## Searching crystals of three elements for a given maximum zone-centre phonon frequency without LO shift

Among 10 crystals of three elements, we look for one with a maximum zone-centre phonon frequency without LO shift of 369.4 cm⁻¹, within 20.0 cm⁻¹, calculating each candidate separately with WC in SIESTA 5.4.2.

Earlier calculations give the bulk modulus for every candidate, as shown in the table.

```
candidate         bulk modulus (GPa)
Mg3SO2 (P-3m1)                 115.7
CuAsS2 (P3m1)                   91.1
ScNbB4 (P6/mmm)                247.9
KYS2 (R-3m)                     46.8
MgZn2Se3 (I-4m2)                56.0
Li2PbO2 (C2/c)                  41.4
NbWSi (P-62m)                  243.6
Al2NiAg (R-3m)                 128.6
Zr2N2O (I4/mmm)                157.4
Zn3TeS2 (I-4m2)                 65.3
```

Earlier results for crystals of three elements show that those with a higher bulk modulus mostly have a higher maximum zone-centre phonon frequency without LO shift. This guides the choice of candidates. Calculating Zn3TeS2 first gives a maximum zone-centre phonon frequency without LO shift of 313.3 cm⁻¹. To bring the value up, the search moves to a higher bulk modulus. With 91.1 GPa, CuAsS2 is chosen, and it gives 357.9 cm⁻¹. This is the crystal that was sought, and no further candidates need to be checked.